### The biaxial strain in the (001) plane at which MnN (I4/mmm) reaches a set magnetocrystalline anisotropy energy

This section looks for the biaxial strain in the (001) plane that gives MnN (I4/mmm) a magnetocrystalline anisotropy energy of 0.095 meV/atom, within 0.005 meV/atom. All runs use PBEsol in the unnamed plane-wave code. Calculations are available only at -1, 0, +1 and +2 %.

The starting point is 0 %. There the value is 0.060 meV/atom. The value so far is below the target. The direction of change is not yet known. A second run at +2 % gives −0.001 meV/atom.

The straight line through the last two points gives −1.1 %. The nearest possible setting is −1 %. There the value is 0.097 meV/atom. The result matches the target of 0.095 meV/atom within the tolerance. No further run is needed.

The table below lists all runs described above, in the order in which they were made.

```json
[
  {"strain (%)": 0, "magnetic anisotropy, positive for an easy axis (meV/atom)": 0.060},
  {"strain (%)": 2, "magnetic anisotropy, positive for an easy axis (meV/atom)": -0.001},
  {"strain (%)": -1, "magnetic anisotropy, positive for an easy axis (meV/atom)": 0.097}
]
```